Calculations with rVV10 in the unnamed plane-wave code are used to find, among 9 crystals of space group Pnma, one whose band gap is 0.5 eV within 0.1 eV. Candidates are taken one at a time. The following table lists the volume per atom of the candidates, drawn from calculations carried out earlier.

| candidate | volume per atom (Å³) |
|---|---|
| Te2C | 33.56 |
| Se2C | 28.12 |
| SnSO4 | 13.85 |
| BiBrO | 22.64 |
| BiSBr | 28.16 |
| As2Se3 | 25.75 |
| TeH4CN2 | 13.70 |
| SnTe | 34.10 |
| BiSeBr | 30.72 |

Among crystals of space group Pnma, a larger volume per atom has mostly gone with a smaller band gap in earlier results, and the choice of candidates is guided by this. The search starts with SnTe, which gives 0.3 eV. Too low, so the search moves to a smaller volume per atom. Te2C, at 33.56 Å³, yields 0.5 eV. Te2C meets the target with 0.5 eV.